Using VASP with r2SCAN, we calculate the effective electron mass of 11 crystals of space group C2 one by one until one comes to 0.633 mₑ, within 0.050 mₑ. Earlier calculations already provide the minimum direct gap for every candidate, listed here.

| candidate | minimum direct gap (eV) |
|---|---|
| Y2ScIn3N6 | 1.8 |
| Ge4Se7S | 2.3 |
| LaLuSi2O7 | 5.3 |
| Ti2SnO6 | 4.2 |
| CdAg2SiSe2S2 | 1.2 |
| Ge3SnO7 | 2.6 |
| Sn4Se7S | 1.8 |
| Ga3AsP2O12 | 4.6 |
| Si2SnCO8 | 3.8 |
| Si4Se7S | 2.9 |
| Li4GeCO6 | 5.1 |

In earlier results for crystals of space group C2, the minimum direct gap and the effective electron mass mostly rose together, with a larger minimum direct gap matching a larger effective electron mass. This informs which candidate comes next. We begin with Si4Se7S, which gives 0.511 mₑ. The value is short of the target, so we pick Si2SnCO8, whose minimum direct gap is larger at 3.8 eV. The calculation gives 0.646 mₑ. This crystal falls within the tolerance and is therefore the match. The search took two runs.